Using PBEsol in GPAW, the Fermi velocity is calculated for one candidate after another, in order to find which of 9 crystals of the CdI2 type reaches 3.50 ×10⁵ m/s within 0.08 ×10⁵ m/s. All calculations use crystal structures that had previously been relaxed with PBE+D3(BJ).

Already known for all candidates is the mean atomic mass, listed in the table below.

| candidate | mean atomic mass (u) |
|---|---|
| TiTe2 | 101.0 |
| VS2 | 38.4 |
| TiS2 | 37.3 |
| GeSe2 | 76.9 |
| ZrTe2 | 115.5 |
| HfTe2 | 144.6 |
| TaS2 | 81.7 |
| NbS2 | 52.3 |
| TiSe2 | 68.6 |

The choice is guided by earlier results for crystals of the CdI2 type: where the mean atomic mass is higher, the Fermi velocity is mostly higher as well. The search begins with HfTe2. Its Fermi velocity is calculated to be 5.24 ×10⁵ m/s. Since the value is too high, a candidate with a lower mean atomic mass is chosen, namely TiSe2 (68.6 u). The calculation gives 4.30 ×10⁵ m/s. The value is too high. Taking TiS2 next, whose mean atomic mass is 37.3 u and thus lower, gives 3.49 ×10⁵ m/s. The result matches the target of 3.50 ×10⁵ m/s within the tolerance, so this crystal is the one looked for, found after three runs.